To find the strain along [001] under uniaxial stress for which the uniaxial stress of Sc2Al2InN5 (I4/mmm) equals -7.3 GPa within 0.6 GPa, we run a series of MACE-MPA-0+D3(BJ) calculations in MACE 0.3.16. The choice is restricted to the settings -2, -1, +1 and +2 %, since runs are possible at these values only.

Our first run is at -1 % and gives -3.5 GPa. So far the value is too high. Since more stretching needs more tensile stress, the next run moves to the side that this points to, with -2 %, and gives -7.5 GPa. This is close enough to the target of -7.3 GPa, within the tolerance, and the search ends after two runs. By interpolation between the runs, -7.3 GPa itself corresponds to about -1.95 %.